Using WC in GPAW, the density of states near the Fermi level is calculated candidate by candidate until one of the 10 crystals that contain scandium comes within 0.1 states/eV per atom of 1.2 states/eV per atom.

Earlier calculations give the volume per atom for every candidate, as listed here.

| candidate | volume per atom (Å³) |
|---|---|
| ScH2 (fluorite) | 8.776 |
| MgSc (CsCl type) | 22.560 |
| ScSe (rock salt) | 19.689 |
| ScC2 (P6/mmm) | 8.198 |
| LiSc2Co (Heusler) | 16.084 |
| ScN (rock salt) | 11.140 |
| ScB2 (P6/mmm) | 9.839 |
| Sc2Pd2Pb (P4/mbm) | 19.092 |
| Sc3InN (Pm-3m) | 17.207 |
| ScP2 (P6/mmm) | 16.258 |

The choice of candidates follows a pattern seen in earlier results for crystals that contain scandium: a larger volume per atom mostly comes with a higher density of states near the Fermi level.

1. The first candidate is Sc2Pd2Pb, and its density of states near the Fermi level comes out as 0.6 states/eV per atom.
2. Too low. The search turns to MgSc, whose volume per atom of 22.560 Å³ is larger, and finds 1.2 states/eV per atom.

With this result, the search has found its crystal.